The search covers 10 crystals of space group I4/mmm, with the goal of a Debye temperature of 357.47 K within 20.00 K. One candidate at a time is calculated with PBEsol, run in VASP 6.6.1. The volume per atom of each candidate is already known from earlier calculations and is listed in the table below.

| candidate | volume per atom (Å³) |
|---|---|
| ThAl8Pd4 | 16.2 |
| Pt2Si | 15.3 |
| Sc3GaN4 | 10.8 |
| NbNi2Si2 | 12.7 |
| Li3Pd | 14.2 |
| Ta2Mo | 16.8 |
| YOs2Si2 | 16.4 |
| V2Ga | 13.5 |
| Ca2ZnN2 | 15.7 |
| Al2Fe | 12.5 |

The search is guided by a trend seen in earlier results for crystals of space group I4/mmm, where a larger volume per atom mostly comes with a lower Debye temperature.

The first calculation, for Ta2Mo, yields a Debye temperature of 261.54 K.

As the result falls short of the target, we turn to a crystal with a smaller volume per atom, namely Ca2ZnN2 (15.7 Å³), which yields 479.04 K.

Joining the last two results with a straight line points to a volume per atom of about 16.3 Å³. Among those still untried, YOs2Si2 (16.4 Å³) is nearest, and its result is 379.15 K.

What the results and the search rule suggest is a crystal with a volume per atom from 16.4 Å³ to 16.8 Å³. No candidate that has not yet been tried lies in that interval. The search is therefore closed after three runs without a match, and the closest value reached was that of YOs2Si2, at 379.15 K.